Which of 13 crystals that contain gallium has a band gap of 1.450 eV, within 0.100 eV? The band gap is calculated with PBEsol in Quantum ESPRESSO 7.5 for one candidate at a time. Structural relaxation preceded these calculations and was performed with PBE.

The table below lists each candidate together with its mean atomic mass, which is known beforehand.

```
candidate          mean atomic mass (u)
Nb2GaC (P6_3/mmc)                  66.9
Ga4SbAs2P (Pm)                     72.7
Mg2ScGa3O8 (Cm)                    30.8
Sc2GaN3 (P-3m1)                    33.6
YAl4GaN6 (Cm)                      29.2
GaAlP2 (P-4m2)                     39.7
GaInP2 (Pmn2_1)                    61.6
Ga6Se7 (P2_1/m)                    74.7
Ga3AlAs4 (P-43m)                   67.0
Sc3GaN4 (P4/mmm)                   32.6
MgAlGaO4 (R3m)                     26.4
Al2GaBN4 (Pm)                      23.8
AlGa5As6 (P3m1)                    68.8
```

Among crystals that contain gallium, a higher mean atomic mass mostly goes with a smaller value of band gap, according to earlier results. The search makes use of this.

The calculation for MgAlGaO4, taken first, yields 2.708 eV.

The result lies above the target. The search therefore moves to GaAlP2, whose mean atomic mass is higher at 39.7 u, and obtains 1.507 eV.

This crystal matches the target 1.450 eV, so the search stops here after two runs.